**Searching among crystals of space group P4/mmm for a crystal with a chosen Drude plasma energy**

Which of 9 crystals of space group P4/mmm has a Drude plasma energy of 5.88 eV, to within 0.09 eV? The Drude plasma energy is calculated for one candidate after another with AM05 in VASP.

Earlier calculations already provide volume per atom for all candidates, summarised in this table.

| candidate | volume per atom (Å³) |
|---|---|
| NiCu | 10.8 |
| AuPd | 15.6 |
| NiRu | 11.8 |
| CuAu | 14.2 |
| Al2NiRu | 12.5 |
| ZnNi | 11.5 |
| AgAu | 16.7 |
| NbRh | 15.2 |
| AlNi | 11.7 |

Among crystals of space group P4/mmm, a larger volume per atom has mostly gone with a higher Drude plasma energy in earlier results, and the choice here follows this.

The search begins with AlNi, which gives 7.21 eV.

Too high. Next is NiCu, whose volume per atom of 10.8 Å³ is smaller, with a result of 5.84 eV.

The search is complete after two runs, since this crystal meets the target.